**Locating the biaxial strain in the (100) plane at which CoNiSiGe (P4mm) attains a given in-plane stress**

For CoNiSiGe (P4mm), the question is which biaxial strain in the (100) plane brings the in-plane stress to -5.5 GPa, within 0.4 GPa. This is answered by calculations with LDA in SIESTA 5.4.2. Runs are limited to -3, -1.5, +1.5 and +3 %, and no intermediate settings are available.

The initial calculation at +1.5 % yields 1.9 GPa. Physically, more stretching needs more tensile stress. As the value so far is too high, the next run was made with -1.5 %, which yields -2.4 GPa. Drawing a straight line through the two most recent points gives about -3.7 % for the target. The closest setting we can use is -3 %, and it yields -5.3 GPa. This lies within the tolerance, and the search is complete after three runs in total.